We searched for the biaxial strain in the (110) plane at which SiC (zinc blende) had a volume per atom of 10.60 Å³, allowing a deviation of 0.01 Å³. All runs used AM05 in VASP. We restricted ourselves to 0, +0.5, +1 and +1.5 %, because no calculations could be carried out at any other setting.

Our first run was at 0 %. It gave 10.33 Å³. At this point the value was too low. We knew that stretching a crystal usually gives it more volume, so we chose +1 % as the next setting, on the side that this pointed to. It gave 10.51 Å³.

From the last two points, a straight line gave about +1.50 % for the target. The nearest available setting was +1.5 %. It gave 10.60 Å³. That result fell within the tolerance of the target, and we ended the search after three runs.